Among 14 crystals of space group P3m1 that contain phosphorus, a crystal is sought whose Young's modulus is 109 GPa, within 3 GPa. Each candidate is calculated in turn with PBEsol, using the unnamed plane-wave code. For each candidate, previous calculations provide the formation energy, as shown below.

| candidate | formation energy (eV/atom) |
|---|---|
| Al4SbAs2P | -0.35 |
| In6AsPN4 | 0.09 |
| MgGePN | -0.42 |
| Al3Sb2P | -0.20 |
| Al6As5P | -0.45 |
| AlIn5As3P3 | -0.23 |
| AlGaInP3 | -0.37 |
| Al5GaP3N3 | -0.68 |
| In6SbP5 | -0.15 |
| AlGa2In3P6 | -0.30 |
| Ga6PN5 | -0.42 |
| In6PN5 | 0.05 |
| AlGa5SbP5 | -0.33 |
| Al2In4Sb5P | -0.08 |

Previous calculations on crystals of space group P3m1 that contain phosphorus show a tendency for the Young's modulus to be lower when the formation energy is higher, and this informs the selection.

The first candidate is Al3Sb2P, whose Young's modulus comes out as 78 GPa.

This is too low, so a crystal with a lower formation energy is taken next: AlGaInP3, whose formation energy is -0.37 eV/atom. It gives 107 GPa.

With the target at 109 GPa, this result is close enough, and the search concludes with this crystal.